### Searching single layers for a set effective electron mass

Of 8 single layers, we looked for one with an effective electron mass of 0.415 mₑ to within 0.050 mₑ, calculating the effective electron mass with LDA (VWN) in FLEUR MaX-R8.1 for one candidate at a time. The geometries used here came from an earlier relaxation with r2SCAN+D3(BJ). From earlier calculations, the candidates had the following values of minimum direct gap:

| candidate | minimum direct gap (eV) |
|---|---|
| Bi2Te3 | 1.2 |
| ZrS2 | 1.6 |
| WMoSe2S2 | 1.5 |
| YCl3 | 4.8 |
| MgI2 | 3.9 |
| InTe | 1.5 |
| PtO2 | 2.1 |
| Bi2Te2S | 1.1 |

For single layers, a larger minimum direct gap had mostly come with a larger effective electron mass in earlier results, so the search followed that trend.

First, PtO2 was calculated and gave 1.319 mₑ. The value exceeded the target, so we moved to a smaller minimum direct gap and took Bi2Te2S (1.1 eV), which gave 0.088 mₑ. The result was below the target, so ZrS2 came next, at a larger minimum direct gap of 1.6 eV. It gave 0.492 mₑ. Since the result was too high, we chose WMoSe2S2, with a smaller minimum direct gap of 1.5 eV. It gave 0.426 mₑ. WMoSe2S2 met the target with 0.426 mₑ, after four runs.